Finding the share of Ti replaced by Zr that gives TiB2 (P6/mmm) a target Young's modulus

For TiB2 (P6/mmm), find the share of Ti replaced by Zr that gives a Young's modulus of 496.0 GPa, to within 4.0 GPa. You compute each setting with PET-OMAD-S in UPET. You can run the calculation only at 0, 33.3, 66.7 and 100 %.

The first run, at 33.3 %, gives 504.8 GPa. That is too high, and one run does not show which way to go, so the second run uses 66.7 %. It gives 485.4 GPa. None of the available settings works. The results for 33.3 % and 66.7 % enclose the target of 496.0 GPa, and both lie outside the tolerance. Of the two, 33.3 % comes closest with 504.8 GPa. A linear estimate places the target at about 48 %.